To find the biaxial strain in its plane for which the minimum direct gap of SnO (single layer) is 2.658 eV (within 0.030 eV), I ran a series of WC calculations in GPAW 26.7.0. I took the geometries from a prior relaxation with r2SCAN. Only -1.2, 0, +1.2 and +2.4 % can be used as settings.

A first run at 0 % results in 3.185 eV. The value is too high. Since one run alone does not indicate the direction, I tried -1.2 % next and obtained 3.325 eV. The change went the wrong way. Turning to the other side, at +1.2 %, gives 2.918 eV. A straight line through the last two runs reaches the target at about +2.7 %. The nearest available setting is +2.4 %, which gives 2.678 eV. This falls within the tolerance, which ends the search after four runs.